Sb2Se3 (single layer): determination of the share of Se replaced by Te that yields a target mean nearest-neighbour distance

It is to be determined at which share of Se replaced by Te the mean nearest-neighbour distance of Sb2Se3 (single layer) reaches 2.7036 Å, within 0.0100 Å. This is answered by calculations with PET-OMat-S+D3(BJ) in UPET 0.3.1. Only the settings 0, 33.3, 66.7, 83.3 and 100 % are available for runs.

Starting at 66.7 %, the first result is 2.8277 Å.

As the value exceeds the target and the direction of change is not yet known, a further run at 0 % is carried out. It yields 2.7102 Å.

Since 2.7102 Å, obtained at 0 %, is within the accepted tolerance, 0 % is taken as the result of the search.